Which biaxial strain in the (001) plane gives MnB (Cmcm) a maximum atomic spin moment of 1.74 μB? We accept any result within 0.01 μB. To find out, we run PBEsol calculations in FLEUR MaX-R8.1. Keep in mind that only a few settings are available. They are 0, +1, +2 and +3 %.

The first run is at +3 %. It gives 1.78 μB. The first run sat at one end of the range of settings, and its result came out too high. That leaves settings on one side only. The next run, at +1 %, gives 1.71 μB.

A straight line through the two latest points crosses the target at roughly +1.9 %. So we go to +2 %, the nearest setting. This gives 1.75 μB. We have hit the target within the tolerance. The search is over.